The target was a Young's modulus of 33.5 GPa, within 5.0 GPa, and the candidates were 8 crystals that contain cobalt. I calculated them one at a time with SevenNet-0 in SevenNet 0.13.0. For each candidate, the volume per atom from earlier calculations is shown in the table.

| candidate | structure | volume per atom (Å³) |
|---|---|---|
| Hf2Co | I4/mcm | 17.9 |
| Co3Rh | Cmc2_1 | 11.7 |
| Co2SbAs | Cm | 15.5 |
| K2CoAgF6 | Fm-3m | 15.2 |
| Fe3Co4Ni4Pt | Pmm2 | 11.4 |
| Co2Ru3Mo3 | R32 | 13.8 |
| LiCoIrSi | P3m1 | 11.6 |
| TiTaNb2Co8 | P3m1 | 12.7 |

Among crystals that contain cobalt, earlier results showed volume per atom and Young's modulus mostly moving in opposite directions: a larger volume per atom usually meant a lower Young's modulus. This guided the choice.

I started with Co3Rh, which gave 154.0 GPa.

Since the value was too high, I went for Co2SbAs, with a larger volume per atom of 15.5 Å³. It came out at 108.3 GPa.

Too high, so I moved to a larger volume per atom and tried Hf2Co, whose volume per atom is 17.9 Å³. The result was 30.2 GPa.

Since that was close enough to 33.5 GPa, this crystal was the one sought.